Sought is a crystal among 9 crystals that contain niobium whose maximum zone-centre phonon frequency without LO shift lies within 20.00 cm⁻¹ of 650.59 cm⁻¹. Calculations use PET-OMat-S in UPET, one candidate after another.

For each candidate, earlier calculations provide the volume per atom:

| candidate | volume per atom (Å³) |
|---|---|
| TaNbW2Mo4 (R-3m) | 16.386 |
| NbSiSnC (Cm) | 16.605 |
| NbNiSi4 (R-3m) | 15.049 |
| NbMnSi2 (Pmn2_1) | 13.632 |
| Hf2Nb3N5 (R-3m) | 11.306 |
| Nb4Cr2C3 (P-3m1) | 12.909 |
| TaNb3Bi2As2 (Pmm2) | 20.644 |
| ScNbGa2 (P4/mmm) | 17.555 |
| Ta2Nb2CrWN6 (P-6) | 11.111 |

To choose the next candidate, use the trend seen earlier for crystals that contain niobium: those with a larger volume per atom mostly have a lower maximum zone-centre phonon frequency without LO shift.

First comes NbNiSi4. Its maximum zone-centre phonon frequency without LO shift is 380.23 cm⁻¹. The result lies below the target, so Ta2Nb2CrWN6, whose volume per atom is smaller at 11.111 Å³, is tried. It gives 667.44 cm⁻¹. This is the crystal that was looked for, so the search ends here.